Our question: at what thickness of a film with (110) faces does the mean nearest-neighbour distance of ZrN (rock salt) reach 2.2626 Å, within 0.0030 Å? We answer it with SevenNet-l3i5 calculations in SevenNet. Runs are possible at 4.8, 9.7, 14.5 and 19.3 Å, and at no other setting.

The first run is at 4.8 Å. It gives 2.2214 Å.

We started at the extreme setting. The value was too low. So we can only move in one direction, and 14.5 Å comes next. It gives 2.2623 Å.

This is within the tolerance, and the search ends. In total we made two runs.